The question here is at which strain along [001] under uniaxial stress the density of Ga6Sb3As2P (Pm) reaches 5.111 g/cm³, within 0.004 g/cm³, and we answer it with PBE calculations in VASP 6.6.1. We're limited here, because the only settings available for a run are -1.5, -0.75, 0, +0.75 and +1.5 %.

The first run is at 0 %, and it comes out at 5.090 g/cm³.

What we have so far is too low. Physics helps here: stretching a crystal usually lowers its density. Following that, the next setting is -1.5 %, and it gives 5.133 g/cm³.

Following a straight line through the last two results lands us near -0.73 %. Running at the closest setting, -0.75 %, we get 5.111 g/cm³.

That result is within the tolerance, and the search ends.